For Al2AsP (R3m), the biaxial strain in the (0001) plane giving a density of 2.94 g/cm³ within 0.01 g/cm³ is located with PBE calculations in VASP. Computations were restricted to -2.4, -1.2, 0, +1.2 and +2.4 %.

Starting at 0 %, the result is 3.00 g/cm³. Because stretching a crystal usually lowers its density, a value that is too high calls for +2.4 %. This gives 2.89 g/cm³. From a straight line through the last two results, the target lies at about +1.3 %. We run at +1.2 %, the nearest setting available, and obtain 2.94 g/cm³. This lies within tolerance, so the search stops after three runs.